# Screening of crystals of space group Imm2 for a target minimum direct gap

It is to be found which of 8 crystals of space group Imm2 reaches a minimum direct gap of 0.9 eV to within 0.1 eV. For this, r2SCAN calculations in GPAW 26.7.0 are run on one candidate at a time. Before the values were calculated, the structures were relaxed with LDA. Each candidate is listed below with its mean atomic mass, which was known beforehand.

| candidate | mean atomic mass (u) |
|---|---|
| Al3Sb2As | 66.6 |
| Sc2GeTe2Se2 | 82.2 |
| Al4GaAs5 | 55.2 |
| SrCaHf2O6 | 58.1 |
| SrCaSn2O6 | 46.1 |
| Ga3SbAsP | 72.8 |
| Si4GeSn5 | 77.9 |
| Al4GaP5 | 33.3 |

Earlier results for crystals of space group Imm2 show that those with a higher mean atomic mass mostly have a smaller minimum direct gap. This trend is used to guide the choice of candidates.

A first calculation was made for Sc2GeTe2Se2, giving 0.5 eV.

The value is too low. The search moves to a lower mean atomic mass. For Si4GeSn5, with 77.9 u, the result is 1.0 eV.

This is the crystal that was looked for, and no further candidates are examined. In total, two runs were required.